### Screening of crystals of space group I4/mmm that contain oxygen for a chosen minimum direct gap

Calculations with r2SCAN (unnamed code) were run on one candidate after the other to find which of 13 crystals of space group I4/mmm that contain oxygen has a minimum direct gap of 2.78 eV, with a tolerance of 0.10 eV. Earlier calculations provide the volume per atom of each candidate, as given in the table below.

| candidate | volume per atom (Å³) |
|---|---|
| Ba8Bi4H2O | 35.5 |
| Ba3Bi2O6 | 19.3 |
| CaO2 | 12.0 |
| SrO2 | 13.9 |
| BaO2 | 16.6 |
| Ba2PbO4 | 17.8 |
| Ca2GeO4 | 11.6 |
| Zr3TiO8 | 10.6 |
| KCuO | 19.5 |
| Ba2HfO4 | 16.7 |
| Na2La2Ti3O10 | 12.4 |
| Sr4Hf3O10 | 14.5 |
| Ca4Bi2O | 26.4 |

The choice of candidates was guided by earlier results for crystals of space group I4/mmm that contain oxygen, in which those with a larger volume per atom mostly show a smaller minimum direct gap.

To begin, SrO2 is taken, giving a minimum direct gap of 3.48 eV. Too high. A crystal with a larger volume per atom is chosen, Ba2PbO4 (17.8 Å³), and gives 2.24 eV. A linear estimate from the last two results places the target near a volume per atom of 16.1 Å³, so BaO2, at 16.6 Å³ the closest among those left, is calculated next. It yields 2.69 eV. The search thus ends with this crystal, which meets the target within the tolerance.